The question: at which biaxial strain in the (001) plane does the minimum direct gap of LiC (Immm) reach 3.61 eV, within 0.02 eV? We answer it with PBE+D3 calculations in GPAW 26.7.0. The available settings are -2.4, -1.2, 0, +1.2 and +2.4 %. No other values can be run.

At +2.4 %, the first run gives 3.70 eV. The first run used the setting at one end of the range, and its value came out too high. Only settings on one side remain, so +1.2 % is next. It gives 3.60 eV. This meets the target of 3.61 eV. The search took two runs.